Screening crystals of space group C2 that contain nitrogen for a target minimum direct gap

We sought, among 8 crystals of space group C2 that contain nitrogen, a crystal with a minimum direct gap of 1.616 eV to within 0.070 eV. Candidates were calculated one after another with PBE using GPAW.

For each candidate, the volume per atom is already available from earlier calculations and is given in the table below.

| candidate | volume per atom (Å³) |
|---|---|
| Zr3Ge3N8 | 13.0 |
| TaNbN2 | 10.9 |
| MgGeSn2N4 | 15.1 |
| Al4N3F3 | 10.0 |
| Ge3Sn3N8 | 13.4 |
| Hf3Ge3N8 | 12.8 |
| YSc2Al2InN6 | 11.4 |
| Si3Ge2SnN8 | 11.3 |

The choice of candidates was guided by earlier results for crystals of space group C2 that contain nitrogen, in which a larger volume per atom mostly goes with a smaller minimum direct gap.

For YSc2Al2InN6, the first candidate, the calculation yields 2.015 eV. The value lies above the target. The next candidate, Hf3Ge3N8, has a larger volume per atom of 12.8 Å³ and gives 1.727 eV. A straight line through the two most recent results meets the target at a volume per atom near 13.3 Å³. The nearest remaining candidate, Ge3Sn3N8 with 13.4 Å³, gives 0.505 eV. Linear estimation from the two most recent results points to a volume per atom of about 12.9 Å³. Among the remaining crystals, Zr3Ge3N8, with 13.0 Å³, is closest and gave 1.657 eV. With the tolerance met, this crystal is identified as the one sought.